## Crystals that contain oxygen: search for a prescribed band gap

From a set of 15 crystals that contain oxygen, a crystal with a band gap of 1.831 eV is sought, with a tolerance of 0.200 eV. The band gap is computed for one candidate at a time using r2SCAN+rVV10 in the unnamed plane-wave code. The following table gives the formation energy of each candidate, taken from previous calculations.

| candidate | formation energy (eV/atom) |
|---|---|
| MgSiO3 (P2_1/c) | −3.1174 |
| SrTiO3 (cubic perovskite) | −3.5319 |
| SnSeO4 (Pnma) | −0.9735 |
| Sr3PbO4 (Amm2) | −2.5947 |
| SrGeCO (P3m1) | 0.1190 |
| ZrTiPb2O6 (I4/m) | −2.6678 |
| TaSbO5 (Cmmm) | −2.0221 |
| WMoO4 (P-6m2) | −2.0829 |
| MgSiGe2O5 (P3m1) | −1.6411 |
| ZrO2 (P4_2/nmc) | −3.7877 |
| Ba4Zr5PbO15 (Cmmm) | −3.4783 |
| LiNiSO (P3m1) | −1.0342 |
| Na2Nb4O11 (C2/m) | −2.7915 |
| Nb2O5 (Cmmm) | −2.8853 |
| ZnAlGaO4 (Imma) | −2.5018 |

In earlier results for crystals that contain oxygen, those with a higher formation energy have mostly shown a smaller band gap. The search makes use of this relation when selecting candidates.

The search begins with SrGeCO. Its band gap is calculated to be 0.000 eV. The value lies below the target. The search therefore moves to LiNiSO, whose formation energy of −1.0342 eV/atom is lower, and obtains 0.000 eV. Being below the target, this result points to a crystal with a lower formation energy. WMoO4, whose formation energy is −2.0829 eV/atom, gives 0.508 eV. Since the result falls short of the target, the next candidate should have a lower formation energy. Nb2O5, at −2.8853 eV/atom, is selected and yields 1.965 eV. This crystal is therefore the one sought, and the search ends after four runs.